To determine at which biaxial strain in the (001) plane the minimum direct gap of WMoO6 (Pm) comes to 2.650 eV (within 0.030 eV), we performed a series of rVV10 calculations with VASP. Runs can be carried out only at -3, -1.5, 0, +1.5 and +3 %, with no intermediate settings.

At 0 %, the initial run returns 2.379 eV. As the value falls short of the target and one run alone gives no indication of direction, we tried -1.5 % next and obtained 2.168 eV. A straight line through the last two runs reaches the target at about +1.9 %. The nearest available setting is +1.5 %, which gives 2.540 eV. According to a linear estimate from the last two runs, the target is reached at about +2.4 %. At +3 %, the closest available setting, we find 2.634 eV. The target is met at +3 %, where we obtain 2.634 eV, after a total of four runs.

The following table gathers the complete set of runs from the preceding discussion, ordered as they were made.

| strain (%) | minimum direct gap (eV) |
|---|---|
| 0 | 2.379 |
| -1.5 | 2.168 |
| 1.5 | 2.540 |
| 3 | 2.634 |